Our task is to find a crystal. It should have a mean nearest-neighbour distance of 2.1804 Å, within 0.0300 Å. The candidates are 13 crystals of space group P-6m2, and we calculate them one by one with PBEsol in Quantum ESPRESSO. The mean atomic mass does not need to be calculated. The table below gives it for every candidate.

```json
[
  {"candidate": "NbMo2N3", "mean atomic mass (u)": 54.47},
  {"candidate": "HfTaC2", "mean atomic mass (u)": 95.87},
  {"candidate": "TaPbSe2", "mean atomic mass (u)": 136.52},
  {"candidate": "LaAlO3", "mean atomic mass (u)": 42.78},
  {"candidate": "NiRh3", "mean atomic mass (u)": 91.86},
  {"candidate": "HfTi3", "mean atomic mass (u)": 80.52},
  {"candidate": "Ta2VN3", "mean atomic mass (u)": 75.81},
  {"candidate": "V2SiS2N2", "mean atomic mass (u)": 31.73},
  {"candidate": "AlGaIn2O6", "mean atomic mass (u)": 42.23},
  {"candidate": "Ti2SiPb", "mean atomic mass (u)": 82.75},
  {"candidate": "Re6WMo", "mean atomic mass (u)": 174.63},
  {"candidate": "MgZnNF", "mean atomic mass (u)": 30.67},
  {"candidate": "Zr3Hf", "mean atomic mass (u)": 113.04}
]
```

We can use earlier results for crystals of space group P-6m2. In these, a higher mean atomic mass usually comes with a larger mean nearest-neighbour distance. So the mean atomic mass helps us choose.

1. We start with V2SiS2N2. The calculation gives 2.0609 Å.
2. The result is below what we want. We turn to LaAlO3, which has a higher mean atomic mass of 42.78 u. Its calculation gives 2.0884 Å.
3. A linear estimate from the last two results places the target near a mean atomic mass of 79.75 u. The closest remaining candidate is HfTi3, at 80.52 u, giving 2.8632 Å.
4. The target is lower than this. We move to a crystal with a lower mean atomic mass. That is NbMo2N3, at 54.47 u. The result is 2.1715 Å.

This crystal is the one we wanted. The search ends after four runs.